Identification of a crystal with a prescribed mean nearest-neighbour distance among crystals of space group P-6m2

Which of 14 crystals of space group P-6m2 has a mean nearest-neighbour distance of 2.424 Å, within 0.030 Å, is examined here with PBE+D3(BJ) in VASP, the mean nearest-neighbour distance being calculated for one candidate at a time. Each candidate's mean atomic mass, already known, is given in the table below.

```
candidate  mean atomic mass (u)
TaSbP2I2                  103.1
HfTiSe4                    90.4
WMoS2O2                    62.7
W2Se3S                    106.1
TaAlTe4                   119.7
SnSeS                      76.6
TaReMo2S8                  68.0
YPTe2Se2                   88.8
NbNiS4                     46.6
B4PN3                      14.5
TaWP2Cl2                   82.9
TaSbSe4                   103.1
TaWS4                      82.2
CoCuS2                     46.6
```

Among crystals of space group P-6m2, a higher mean atomic mass has been found in earlier results to go mostly with a larger mean nearest-neighbour distance, and the selection was guided accordingly.

1. Calculation of HfTiSe4 as the first candidate yields 2.626 Å.
2. The value is too high, and SnSeS, having a lower mean atomic mass of 76.6 u, is therefore examined. It gives 2.725 Å.
3. The rule of thumb is not borne out by SnSeS, whose result lies further from the target. Factors other than the mean atomic mass are evidently involved, and further candidates are calculated. To lower the result, a crystal with a lower mean atomic mass is selected: NbNiS4 (46.6 u). Its calculation yields 2.349 Å.
4. The result lies below the target. Accordingly, WMoS2O2, whose mean atomic mass of 62.7 u is higher, is calculated next and gives 2.233 Å.
5. For WMoS2O2, the result departs from the target rather than approaching it, which shows that the mean atomic mass does not fully determine the outcome. The search proceeds. To raise the result, a crystal with a higher mean atomic mass is selected: TaReMo2S8 (68.0 u). Its calculation yields 2.413 Å.

The target of 2.424 Å is reached within the tolerance, and the search was completed after five runs with this crystal.